Density of crystals of three elements and selection of a candidate

This search concerns 14 crystals of three elements, of which one with a density within 0.20 g/cm³ of 3.84 g/cm³ is to be found. Each candidate is evaluated separately in UPET with PET-MAD-S 1.6+D3(BJ). The mean atomic mass is known for all candidates, as shown in the table.

| candidate | structure | mean atomic mass (u) |
|---|---|---|
| Li8SnO6 | R-3 | 18.01 |
| WMo3Se8 | Pmm2 | 91.95 |
| HgIBr | P-4m2 | 135.80 |
| CsMgF3 | cubic perovskite | 42.84 |
| Ba3Y2S6 | I4/mmm | 71.11 |
| Al8As5P3 | R3m | 42.71 |
| WMoO4 | P-6m2 | 57.30 |
| HgICl | P-4m2 | 120.98 |
| ZrTiS6 | Pm | 41.43 |
| MgZn5S6 | Cm | 45.30 |
| Ca3MgCl8 | C2/m | 35.68 |
| AlGa2Sb3 | P3m1 | 88.62 |
| AgBiO2 | R-3m | 87.21 |
| AlGa2As3 | P3m1 | 65.20 |

Earlier results for crystals of three elements show that those with a higher mean atomic mass mostly have a higher density. This is used to guide the choice of candidates.

AgBiO2 was calculated first and yielded 7.97 g/cm³. Since the value was above the target, Li8SnO6 was tried next, with a lower mean atomic mass of 18.01 u. The result was 3.52 g/cm³. Joining the last two results by a straight line, the target corresponds to a mean atomic mass of approximately 22.99 u. The calculation for Ca3MgCl8, the nearest remaining candidate at 35.68 u, gave 2.27 g/cm³. The value obtained for Ca3MgCl8 runs counter to the rule of thumb, indicating that the mean atomic mass is not all that matters. The search is therefore continued. Being below the target, the result points to a higher mean atomic mass. For Ba3Y2S6 (mean atomic mass 71.11 u), the calculation gave 3.92 g/cm³. The value falls within the tolerance, so the search was stopped at this crystal.